The task is to find the pressure at which MgZnHg2O4 (Pmmm) has a lattice parameter a of 3.25 Å, to within 0.01 Å. The lattice parameter a is calculated with r2SCAN in VASP. Runs are possible at 0, 4, 8 and 16 GPa and at no other setting.

A first run is made at 16 GPa, and it gives 3.20 Å. The value so far is too low. Since pressure usually shortens the lattice parameters, the next setting to try is 8 GPa, which gives 3.25 Å. This is within the tolerance of the target, so the search ends here.